Adjusting the biaxial strain in the (001) plane to set the strain normal to the plane of Ba2LaCu3O7 (Pmmm)

This search aims to find the biaxial strain in the (001) plane at which Ba2LaCu3O7 (Pmmm) attains a strain normal to the plane of -1.458 %, to within 0.200 %, using r2SCAN calculations in VASP 6.6.1. Only the settings -2, -1, +1 and +2 % were available for the calculations, and any answer must be drawn from them.

The search opens with a run at +1 %, which gives -0.802 %.
The value so far was too high. Because a crystal that is stretched in a plane usually gets thinner across it, the next run used +2 %, which gave -1.542 %.
That is close enough to the target of -1.458 %, and the search is complete after two runs.